Calculations with PBEsol in VASP 6.6.1 determine at which biaxial strain in the (0001) plane the mean nearest-neighbour distance of Hg2AsI (R3m) reaches 2.689 Å, to within 0.001 Å. No setting other than -1.6, -0.8, 0, +0.8 and +1.6 % can be run.

The first run, at 0 %, gives 2.675 Å. So far the result is too low. Because stretching a crystal usually moves its atoms apart, the search moves to +0.8 %. The result there is 2.682 Å.

The linear estimate from the last two runs is about +1.60 %. The closest setting available is +1.6 %, which gives 2.689 Å. The value falls within the tolerance, and no further runs are needed.